### Finding the pressure at which HfTi3Si4 (Pmmm) has the desired lattice parameter a

For HfTi3Si4 (Pmmm), the pressure is sought at which the lattice parameter a equals 3.6486 Å to within 0.0020 Å. The calculations use PBEsol in GPAW. The available settings are limited to 0, 2.5, 5 and 7.5 GPa, and no runs can be made at other values.

The first run, at 0 GPa, gives 3.6805 Å. It is known that pressure usually shortens the lattice parameters. With the current value too high, this points to 5 GPa as the next setting, which gives 3.6493 Å. This agrees with the target of 3.6486 Å within the tolerance. The search stops.